# Searching crystals that contain gallium for a chosen band gap

The search ran over 14 crystals that contain gallium, looking for a band gap of 1.564 eV within 0.100 eV. Candidates were calculated one after another with G0W0@PBE in VASP 6.6.1. Before any of this, the crystal structures had been relaxed with PBEsol.

We already had the mean atomic mass for each candidate, as the table below shows.

| candidate | structure | mean atomic mass (u) |
|---|---|---|
| AlGa3P4 | Pmm2 | 45.0 |
| Li4Al3GaC4 | P-43m | 18.9 |
| ScGaSb2 | P3m1 | 89.5 |
| Al2GaInSbAs3 | P1 | 73.1 |
| KNaGa2Te4 | I422 | 89.0 |
| Ga6AsP5 | P3m1 | 54.0 |
| GaInCu2O4 | P2/m | 47.0 |
| AlGa2As3 | I-4m2 | 65.2 |
| Al2Ga3InP6 | Cm | 47.0 |
| Al2Ga2SbAs3 | C2 | 67.5 |
| Ga3InO6 | Cm | 42.0 |
| ScGaO3 | P6_3/mmc | 32.5 |
| Ga4As3P | R3m | 66.8 |
| LaYGa2O6 | P4/mmm | 46.3 |

Earlier results for crystals that contain gallium showed that those with a higher mean atomic mass mostly had a smaller band gap. We used that to guide the choice.

1. We started with Al2Ga2SbAs3, which gave 1.431 eV.
2. To bring the value up, the next pick had a lower mean atomic mass. It was Ga4As3P, whose mean atomic mass was 66.8 u, and the result was 1.625 eV.

So this crystal was the one, and the search ended.